Here the question was which of 15 crystals that contain selenium reaches a band gap of 2.69 eV, to within 0.10 eV. The candidates were done one after another with r2SCAN+D3(BJ) in GPAW. The crystal structures themselves had been relaxed beforehand with a different method, PBEsol. For each candidate, the mean atomic mass is already known, as listed below.

| candidate | mean atomic mass (u) |
|---|---|
| Hg3SeS2 (I-4m2) | 124 |
| Hg2TeSe (P-4m2) | 152 |
| Zn3TeSe2 (P-3m1) | 80 |
| Zn2HgSeS2 (P3m1) | 79 |
| ZnCdTeSe (P3m1) | 96 |
| Ga2SeS (Pmn2_1) | 63 |
| BaSe2 (I4/mmm) | 98 |
| Mg2ZnHgTe3Se (Pm) | 97 |
| Hg4TeSeS2 (P3m1) | 134 |
| SnSe2 (rutile) | 92 |
| MgCdSe2 (P3m1) | 74 |
| Mg3TeSe2 (P-3m1) | 60 |
| CaSe (rock salt) | 60 |
| Na2Se (antifluorite) | 42 |
| ZnHgSe2 (P3m1) | 106 |

For crystals that contain selenium, earlier results suggest a trend: the mean atomic mass and the band gap tend to move in opposite directions, so those with a higher mean atomic mass mostly have a smaller band gap. This guides which one to pick. I started with Hg4TeSeS2, which gives 0.00 eV. That is too low, so the next candidate should have a lower mean atomic mass: Mg3TeSe2, with a mean atomic mass of 60 u. It gives 1.07 eV. Since the value falls short, the next candidate is Na2Se, whose mean atomic mass of 42 u is lower. The result is 2.69 eV. This crystal is the answer, since its result is within the tolerance of the target.